For SiGe (P-6m2), the pressure is varied until the density equals 3.98 g/cm³ within 0.01 g/cm³. Each run is a Tersoff calculation in LAMMPS. Only the settings 0, 0.5, 1, 1.5 and 2 GPa can be run.

Run 1 at 0 GPa: 3.93 g/cm³. Value so far: too low. Known behaviour: pressure raises the density. Next setting: 1 GPa, result 3.98 g/cm³. This satisfies the tolerance, so no further runs are needed. Total: two runs.